This search looks for the strain along [010] under uniaxial stress at which the density of FeOsSb3As (Pm) equals 9.438 g/cm³ within 0.020 g/cm³. Each run is a PBE calculation in CP2K. In this workflow I am limited to the settings -3, -1.5, 0, +1.5 and +3 %.

I start at +1.5 %, which gives 9.251 g/cm³. At this point the result was too low. It is known that stretching a crystal usually lowers its density, so the next run used 0 % and gave 9.338 g/cm³. A straight line through the last two runs reaches the target at about −1.7 %. The nearest available setting is −1.5 %, which gives 9.428 g/cm³. This result is close enough to the target of 9.438 g/cm³, and I end the search after three runs.